Which of these 12 films with (100) faces has a density of states near the Fermi level of 0.428 states/eV per atom, give or take 0.050 states/eV per atom? We work through them one by one with PBEsol runs in the unnamed code.

Each candidate's mean nearest-neighbour distance is known from previous calculations and listed below.

```
candidate	crystal structure	film	mean nearest-neighbour distance (Å)
Ni2PtRu3(100)	Pmma	5.6 Å	2.5103
Ca2CuCl2O2(100)	I4/mmm	7.6 Å	2.2582
YPd2Ge2(100)	I4/mmm	8.4 Å	2.5601
Al4CoNiRu2(100)	I4/mmm	4.2 Å	2.4469
Co2Ru5B14(100)	–	10 Å, Co at the surface	1.8749
ThPt2B2C(100)	I4/mmm	5.7 Å	1.9060
ThOsSi3(100)	I4mm	10.5 Å	2.4956
RuB2(100)	Pmmn	18.5 Å	1.9095
Gd2CuO4(100)	I4/mmm	5.8 Å	2.0680
Hf2TiN3(100)	P2_1/m	16.2 Å	2.1247
Ir2Ru5B14(100)	–	10 Å, Ir at the surface	1.8956
LaCeMg4Zn4(100)	–	9 Å, Ce at the surface	2.7108
```

Among films with (100) faces, a larger mean nearest-neighbour distance mostly goes with a higher density of states near the Fermi level in earlier results. We use that to guide the choice. LaCeMg4Zn4(100) goes first and gives 1.547 states/eV per atom. The last result is above the target, so the search moves to a smaller mean nearest-neighbour distance. Gd2CuO4(100), with 2.0680 Å, gives 0.206 states/eV per atom. From a straight line through the last two results, we'd want a mean nearest-neighbour distance near 2.1744 Å. Hf2TiN3(100) comes nearest (2.1247 Å) and gives 0.414 states/eV per atom. Hf2TiN3(100) meets the target with 0.414 states/eV per atom, after three runs.